**Selecting from crystals of space group P2_1/m by band gap**

Using VASP with r2SCAN, the workflow calculates the band gap of 9 crystals of space group P2_1/m one by one until it finds a value of 2.6 eV, within 0.2 eV. The geometries entering the workflow had already been relaxed using PBEsol, not the method of the property calculations. For all candidates the mean atomic mass is known in advance, as the following table shows.

| candidate | mean atomic mass (u) |
|---|---|
| PtIrSi2 | 110.9 |
| Hf2GeN4 | 69.4 |
| LaScO3 | 46.4 |
| TaNbO5 | 50.6 |
| KHS | 24.1 |
| PbTeO3 | 76.6 |
| NbW | 138.4 |
| Ge3P2N2 | 44.0 |
| CdSb2 | 118.6 |

Since, among crystals of space group P2_1/m, the band gap has mostly been smaller where the mean atomic mass is higher, the workflow takes this into account when choosing the next candidate.

The first calculation, for NbW, yields 0.0 eV. With the last result too low, PbTeO3 is chosen next for its lower mean atomic mass of 76.6 u. Its calculation gives 2.6 eV. This crystal satisfies the target within the tolerance, which ends the search after two runs.